Which of 9 crystals of space group P-42m has a maximum zone-centre phonon frequency without LO shift of 689 cm⁻¹, within 8 cm⁻¹? The maximum zone-centre phonon frequency without LO shift is calculated with PET-OMAD-S in UPET for one candidate at a time.

For each candidate the mean atomic mass is known in advance:

```
candidate  mean atomic mass (u)
Al6GaBAs8                  52.6
Sc6AlInN8                  32.7
Al6GaBSb8                  76.0
Si14GeSn                   36.5
Li2HgI4                   103.2
Al6GaBP8                   30.6
ScAl2GaN4                  28.1
Al2GaSbN4                  37.7
Al6GaBN8                   22.2
```

For crystals of space group P-42m, earlier results indicate that maximum zone-centre phonon frequencies without LO shift mostly fall as mean atomic masses rise. Candidates are chosen accordingly.

Starting with Al6GaBP8, the calculation gives 595 cm⁻¹.

That is too low. Next comes a crystal with a lower mean atomic mass: Al6GaBN8, at 22.2 u. It gives 869 cm⁻¹.

A straight line through the last two results puts the target at a mean atomic mass of about 27.7 u. Nearest among those left: ScAl2GaN4 (28.1 u), giving 694 cm⁻¹.

This crystal satisfies the search for 689 cm⁻¹. Total: three runs.